## Adjusting biaxial strain in the (001) plane to reach a set maximum atomic spin moment in TaCo5IrMo (Amm2)

Runs with PBE in VASP were made to find the biaxial strain in the (001) plane at which TaCo5IrMo (Amm2) had a maximum atomic spin moment of 0.74 μB, within 0.01 μB. The workflow allowed runs at 0, +1, +2 and +3 % and at no other settings.

A first calculation was made at 0 %. The result was 0.66 μB. The first run sat at one end of the range of settings and fell short of the target. With settings left on one side only, +2 % was chosen next. It gave 0.78 μB. From the last two runs, a linear estimate placed the target near +1.3 %. The nearest available setting, +1 %, gave 0.72 μB. No setting satisfied the tolerance. The results for the neighbouring settings +1 % and +2 % enclosed the target of 0.74 μB, and the closer one was for +1 %, at 0.72 μB. A straight line through both results crossed the target at about +1.3 %.